We are given 8 crystals that contain tantalum and need one with a mean nearest-neighbour distance of 2.229 Å, to within 0.009 Å. Candidates are calculated one by one using r2SCAN in VASP 6.6.1.

We start from the mean atomic mass, which is known for all candidates:

| candidate | structure | mean atomic mass (u) |
|---|---|---|
| Ta2NbC3 | P-62m | 81.81 |
| TaW2MoN4 | Amm2 | 87.58 |
| KTaO3 | Fd-3m | 53.61 |
| Sr2LaTaO6 | P4/mmm | 59.11 |
| Ti2TaNbO8 | C222 | 41.47 |
| HfTaNbN3 | I4mm | 82.39 |
| TaN | WC type | 97.48 |
| ScTaNbAlO8 | Cm | 39.48 |

Among crystals that contain tantalum, earlier results show that the mean nearest-neighbour distance is mostly larger where the mean atomic mass is higher. This rule guides the search.

To start, we take Ta2NbC3, which gives 2.170 Å. As the value falls short of the target, the next candidate should have a higher mean atomic mass. This is TaN, at 97.48 u, which gives 2.229 Å. The search ends with TaN at 2.229 Å, after two runs.